PET-OMAD-S calculations in UPET are used to find the strain along [010] under uniaxial stress at which the mean nearest-neighbour distance of Ru3Sb4 (C2/m) equals 2.6366 Å to within 0.0006 Å. Runs are available at 0, +0.75, +1.5 and +2.25 % and at no other settings.

The first run, at +1.5 %, gives 2.6402 Å. The value obtained so far is too high. Since stretching a crystal usually moves its atoms apart, the next run uses 0 %, which gives 2.6332 Å. The linear estimate from the last two runs is about +0.73 %. The nearest setting we can use is +0.75 %, and it gives 2.6364 Å. The target is reached at +0.75 %, where the result is 2.6364 Å. In total the search needed three runs.